The question is which share of Rb replaced by Cs gives RbH (rock salt) a volume per atom of 29.6 Å³, to within 0.2 Å³. I answered it with PBEsol calculations in Quantum ESPRESSO. Runs are only available at 0, 25, 50, 75 and 100 %.

I started at 25 % and got 27.4 Å³.

Too low, but one run can't show which way to move. A second run at 75 %: 29.6 Å³. This is within the tolerance, and the search is done.